### Locating the strain along [11-20] under uniaxial stress at which Si6GeC5 (P31m) reaches a target transverse strain

Calculations with PET-MAD-S 1.6+D3(BJ) in UPET determine at which strain along [11-20] under uniaxial stress the transverse strain of Si6GeC5 (P31m) comes to −0.25 % within 0.05 %. The available settings are limited to -3, -1.5, +1.5 and +3 %.

The search begins at −3 %, which gives 0.52 %.

The current value is too high. Since a crystal that is stretched in one direction usually shrinks across it, the next run uses +1.5 % and gives −0.26 %. The result meets the target of −0.25 % within the tolerance, so the search stops after two runs.